Calculations with LDA in Quantum ESPRESSO 7.5 are used to find out at which biaxial strain in the (11-20) plane the band gap of SiO2 (P6_222) equals 5.35 eV, to within 0.01 eV. Runs are available only at the following settings: 0, +1, +2 and +3 %.

Starting at 0 %, the calculation returns 5.50 eV. With the first run at the edge of the available settings already too high, the search can only continue in one direction. It proceeds to +1 %, where the result is 5.44 eV.

The direction was right, and the next run goes further along it, to +2 %. The result there is 5.35 eV. The search is complete after three runs, because this value is within the tolerance.